### Searching crystals that contain arsenic for a target transverse speed of sound

The aim here is to find, among 12 crystals that contain arsenic, one with a transverse speed of sound of 2.098 km/s to within 0.040 km/s. Each candidate gets its own PET-OMAD-S calculation in UPET, one after the other. Earlier calculations already give the mean nearest-neighbour distance of each candidate, listed below.

```
candidate             mean nearest-neighbour distance (Å)
B3AsN2 (I-4m2)                                      1.689
Al2GaBiAs2 (P3m1)                                   2.503
TaNbAs2 (Cm)                                        2.595
Ga2In4As3N3 (P3m1)                                  2.213
YPtAs (half-Heusler)                                2.746
In4SbAs2P (Pmm2)                                    2.617
Ga2In4As3P3 (P3m1)                                  2.482
Zn4SiSn3As8 (C2)                                    2.435
Ga7AsN6 (R3m)                                       1.975
Al2Ga4As3P3 (P3m1)                                  2.390
Al2In2Sb3As (Fmm2)                                  2.602
Ga7As3N4 (R3m)                                      2.060
```

We lean on earlier results for crystals that contain arsenic, in which a larger mean nearest-neighbour distance mostly goes together with a lower transverse speed of sound.

The first candidate is Zn4SiSn3As8, and it gives 2.332 km/s. To bring the value down to the target, we chose a crystal with a larger mean nearest-neighbour distance, namely Al2GaBiAs2 at 2.503 Å. The result is 2.241 km/s. A straight line through the last two results puts the target at a mean nearest-neighbour distance of about 2.610 Å. Of the candidates left, In4SbAs2P comes closest, with 2.617 Å, and it gives 2.075 km/s. That matches the target of 2.098 km/s, so this crystal is our answer and the search is done.